Among 13 crystals of space group I4/mmm, we look for one with a Young's modulus of 222 GPa, to within 10 GPa. Candidates are calculated one after another with MACE-MPA-0 in MACE 0.3.16. Table: mean nearest-neighbour distance for each candidate, taken from earlier calculations.

| candidate | mean nearest-neighbour distance (Å) |
|---|---|
| Ba4ZnCu2HgO8 | 2.14 |
| TiTa2RuPb4O12 | 2.13 |
| FeCoNi4Pt6 | 2.65 |
| Au8Pt | 2.91 |
| BaMg4 | 3.19 |
| SrGe4 | 2.80 |
| CoPd8 | 2.73 |
| V7Co | 2.55 |
| Mn5Fe3 | 2.46 |
| Hf2CrCN2 | 2.17 |
| Al3Ru4Mo | 2.61 |
| Zr2WC3 | 2.24 |
| Ag4Hg4Pd | 2.88 |

Earlier results hold a useful trend for crystals of space group I4/mmm. Their Young's moduli mostly fall as their mean nearest-neighbour distances rise, so a larger mean nearest-neighbour distance points to a lower Young's modulus, and this guides the choice. First comes CoPd8, whose Young's modulus is 150 GPa. Too low, so we move to a smaller mean nearest-neighbour distance. For V7Co, with 2.55 Å, the result is 150 GPa. The value falls short of the target. A crystal with a smaller mean nearest-neighbour distance is next, Mn5Fe3 with 2.46 Å, and it gives 228 GPa. The match is within the tolerance, so the search over crystals is complete.